# The minimum direct gap of films with (11-20) faces that contain selenium: a screening for a target value

Among 14 films with (11-20) faces that contain selenium, the aim is to find one with a minimum direct gap of 0.80 eV, within 0.06 eV. The minimum direct gap is calculated with PBE in VASP, one candidate at a time.

For each candidate, earlier calculations provide the mean nearest-neighbour distance. They are summarised below.

| candidate | crystal structure | film | mean nearest-neighbour distance (Å) |
|---|---|---|---|
| MgCdSe2(11-20) | P3m1 | 4.3 Å | 2.547 |
| ZnSe(11-20) | wurtzite | 6.1 Å | 2.426 |
| CdHgSeS(11-20) | P3m1 | 8.6 Å | 2.555 |
| Y2SeO2(11-20) | P-3m1 | 5.8 Å | 2.345 |
| Sn3TeSe2(11-20) | P-3m1 | 8.7 Å | 2.832 |
| InAuTeSe(11-20) | R3m | 9.1 Å | 2.621 |
| Mg4TeSe3(11-20) | R3m | 6.5 Å | 2.566 |
| ZnCdSe2(11-20) | P3m1 | 8.4 Å | 2.490 |
| Ge2SnTe2Se(11-20) | P3m1 | 4.2 Å | 2.734 |
| Ga4CdAs4Se(11-20) | R3m | 4.1 Å | 2.439 |
| MgCd3Te2Se2(11-20) | P3m1 | 6.8 Å | 2.671 |
| Cd3TeSeS(11-20) | P3m1 | 4.4 Å | 2.580 |
| Sn2Pb3Se3S2(11-20) | R-3m | 4.3 Å | 2.740 |
| MgZn3SeS3(11-20) | R3m | 9.9 Å | 2.346 |

Earlier results for films with (11-20) faces that contain selenium show that the mean nearest-neighbour distance and the minimum direct gap mostly move in opposite directions. This trend guides the choice of candidates.

The calculation begins with Mg4TeSe3(11-20) and yields 2.35 eV.

Too high a value calls for a larger mean nearest-neighbour distance. The candidate Sn3TeSe2(11-20), with 2.832 Å, is calculated next and gives 0.82 eV.

With this result the sought crystal is found. The search is complete.